Crystals that contain gallium: search for a given estimated Vickers hardness

The question was which of 8 crystals that contain gallium has an estimated Vickers hardness of 3.6 GPa, within 0.1 GPa. We calculated the estimated Vickers hardness for one candidate at a time with PBE in VASP.

The volume per atom of each candidate was already known from earlier calculations and is listed below.

| candidate | volume per atom (Å³) |
|---|---|
| AlGaSbP (P3m1) | 25.283 |
| Al3GaIn2Sb6 (P3m1) | 32.220 |
| GaInSbP (Pmm2) | 28.106 |
| Ga5InP6 (Cm) | 21.719 |
| Ga5SbAs2P2 (R3m) | 23.746 |
| GaIn2Sb2P (P3m1) | 30.898 |
| Al2GaInSb4 (Cm) | 31.645 |
| Al3GaIn2P6 (P31m) | 22.553 |

We used a trend from earlier results for crystals that contain gallium: those with a larger volume per atom mostly have a lower estimated Vickers hardness.

The search began with AlGaSbP. Its estimated Vickers hardness was 5.5 GPa. This was too high, so a crystal with a larger volume per atom came next: Al2GaInSb4, whose volume per atom is 31.645 Å³. It gave 3.9 GPa. The value was above the target. We moved to a larger volume per atom and took Al3GaIn2Sb6 (32.220 Å³), which gave 3.6 GPa. That matched the target of 3.6 GPa, and no further crystals were checked.